The share of C replaced by N is sought at which the lattice parameter c of Al3InC3 (P-6m2) comes to 9.5820 Å, to within 0.0010 Å. Runs use MACE-MPA-0 with MACE. Calculations are available only at 0, 4.76, 8.33 and 16.67 %.

First run: 8.33 %, giving 9.5935 Å. Above target, direction unknown: a run at 0 % gives 9.5745 Å. By linear estimate from the last two runs, the target lies near 3.3 %. The run at 4.76 %, the closest setting available, gives 9.5824 Å. The result lies within the tolerance, and the search stops here.